Search among crystals of space group P6_3mc that contain oxygen for a crystal with a set band gap

Among 8 crystals of space group P6_3mc that contain oxygen, a crystal with a band gap of 1.24 eV, within 0.10 eV, is sought. Candidates are calculated one after the other with r2SCAN+rVV10 in the unnamed code.

The volume per atom of each candidate, as known from earlier calculations, is listed in the following table.

<table>
<tr><th>candidate</th><th>volume per atom (Å³)</th></tr>
<tr><td>SiGeO4</td><td>18.653</td></tr>
<tr><td>SnSiO4</td><td>22.139</td></tr>
<tr><td>NiO2</td><td>9.626</td></tr>
<tr><td>HfSiO4</td><td>22.879</td></tr>
<tr><td>PbO</td><td>20.923</td></tr>
<tr><td>TiSiO4</td><td>20.390</td></tr>
<tr><td>SrNiO3</td><td>11.743</td></tr>
<tr><td>HfGeO4</td><td>25.097</td></tr>
</table>

In choosing candidates, use is made of earlier results for crystals of space group P6_3mc that contain oxygen, in which a larger band gap was mostly found where the volume per atom was larger.

A first calculation was made for HfGeO4, giving 5.06 eV. That is too high, so the next candidate should have a smaller volume per atom: SrNiO3, with a volume per atom of 11.743 Å³. It gives 1.69 eV. From a straight line through the last two points, the target is expected at a volume per atom of about 9.960 Å³. The run was made for NiO2, whose volume per atom of 9.626 Å³ is closest, giving 1.29 eV. With this result, the crystal sought is identified, and the search is stopped.